## The band gap of RbBr (rock salt) as a function of share of Rb replaced by Ag

At which share of Rb replaced by Ag does the band gap of RbBr (rock salt) reach 1.009 eV, within 0.100 eV? This is answered by calculations with PBEsol in Quantum ESPRESSO 7.5. Runs can be carried out at 0, 25, 50, 75 and 100 %, and at no other setting.

The search starts at 75 %. The result there is 0.666 eV.
This is too low. One run does not show which direction to take, so a second run is made at 25 %, giving 1.411 eV.
From a linear estimate based on the last two runs, the target should be reached at roughly 52 %. The nearest available setting is 50 %, so the next run is made there. It gives 0.996 eV.
Since this value is within the tolerance, no further run is needed. In total, the search took three runs.